The task: find, among 12 films with (10-10) faces, a crystal whose surface energy equals 1.127 J/m² to within 0.070 J/m². EAM calculations in LAMMPS handle one candidate at a time. The table below lists the mean nearest-neighbour distance for each candidate, taken from earlier calculations.

```
candidate     crystal structure    film  mean nearest-neighbour distance (Å)
FeNi(10-10)                R-3m   5.8 Å                                 2.45
AlCu(10-10)                R-3m   7.1 Å                                 2.51
Al2Co(10-10)              P-3m1   4.8 Å                                 2.49
MgAl(10-10)                R-3m   6.2 Å                                 2.89
AlAg(10-10)               P-3m1  10.3 Å                                 2.81
Mg(10-10)                   hcp  16.5 Å                                 3.15
Al(10-10)                   hcp   9.9 Å                                 2.73
AlNi(10-10)                R-3m   6.2 Å                                 2.43
AgAu(10-10)                R-3m   5.9 Å                                 2.75
NiPt(10-10)                R-3m   6.2 Å                                 2.50
CoPt(10-10)                R-3m   4.6 Å                                 2.49
Al2Ni(10-10)              P-3m1  12.0 Å                                 2.43
```

To choose candidates, we use a trend from earlier results: among films with (10-10) faces, a larger mean nearest-neighbour distance mostly comes with a lower surface energy.

The first candidate is CoPt(10-10), and its surface energy comes out as 2.623 J/m². Since the value is too high, we choose AlAg(10-10), with a larger mean nearest-neighbour distance of 2.81 Å, and obtain 0.989 J/m². A straight line through the last two results places the target at a mean nearest-neighbour distance of about 2.78 Å. Among the remaining candidates, AgAu(10-10) comes nearest, with 2.75 Å, and gives 1.089 J/m². With this the target 1.127 J/m² is reached, and this crystal is our answer. The search uses three runs.